Search over strain along [100] under uniaxial stress for SiGe2Sn (Cm): the density should come to 4.925 g/cm³ within 0.004 g/cm³. Calculations: PET-OMat-S+D3(BJ), UPET. Calculations can be done at -1, 0, +1 and +2 % only.

At 0 % the calculation gives 4.893 g/cm³. Current value: too low. It is known that stretching a crystal usually lowers its density. This points to -1 % as the next setting, and it gives 4.923 g/cm³. That lies close enough to the target of 4.925 g/cm³, and the search stops here after two runs.